This search looks among 9 crystals of three elements for one whose maximum zone-centre phonon frequency without LO shift is 209.8 cm⁻¹ within 10.0 cm⁻¹, calculating candidates one by one with PET-OMat-S in UPET. The table below gives the known mean atomic mass of each candidate.

```
candidate            mean atomic mass (u)
Sc2Ge2Te5 (Cm)                       97.0
Ba2CaN2 (I4/mmm)                     68.6
RbNbN2 (R-3m)                        51.6
PbHF (half-Heusler)                  75.7
RuMoGe2 (P2_1)                       85.6
Ta2Co3Mo3 (Amm2)                    103.3
V2GePb (Pmmm)                        95.4
Ba3Pb2O7 (I4/mmm)                    78.2
Ta2CoCu (P4/mmm)                    121.1
```

Since earlier results for crystals of three elements show a higher mean atomic mass mostly accompanying a lower maximum zone-centre phonon frequency without LO shift, the search among them relied on this tendency. The first candidate is Ba3Pb2O7, whose maximum zone-centre phonon frequency without LO shift comes out as 547.0 cm⁻¹. The value exceeds the target, so the next candidate has a higher mean atomic mass. This is Ta2CoCu, with 121.1 u, and it gives 214.6 cm⁻¹. Its value matches the target of 209.8 cm⁻¹ within the tolerance, so this crystal is the one the search was looking for.